Finding a suitable band gap among crystals of two elements

Among 12 crystals of two elements, we search for one whose band gap equals 3.19 eV to within 0.20 eV. Each candidate is calculated in turn with PBE0 in the unnamed plane-wave code. All calculations start from crystal structures that were first relaxed with PBEsol.

We start from the mean atomic mass of the candidates, which is known and listed here.

| candidate | structure | mean atomic mass (u) |
|---|---|---|
| WS3 | P4/ncc | 70 |
| La2O3 | Ia-3 | 65 |
| Lu2O3 | Ia-3 | 80 |
| BaH2 | Pnma | 46 |
| WSe3 | P4/ncc | 105 |
| TiO2 | Pbcn | 27 |
| MgO | wurtzite | 20 |
| MgO | P6_3/mmc | 20 |
| Sb2O3 | P-3m1 | 58 |
| SiO2 | P6_222 | 20 |
| MoO3 | P2_1/c | 36 |
| GeO2 | rutile | 35 |

For crystals of two elements, earlier results indicate that the band gap is mostly smaller where the mean atomic mass is higher. This relation helps in choosing which candidate to try.

1. Starting with Sb2O3, we obtain a band gap of 1.71 eV.
2. Being below the target, this result leads us to MoO3, which has a lower mean atomic mass of 36 u. The calculation returns 3.24 eV.

Since this result falls within the tolerance, this is the crystal that was sought, found after two runs.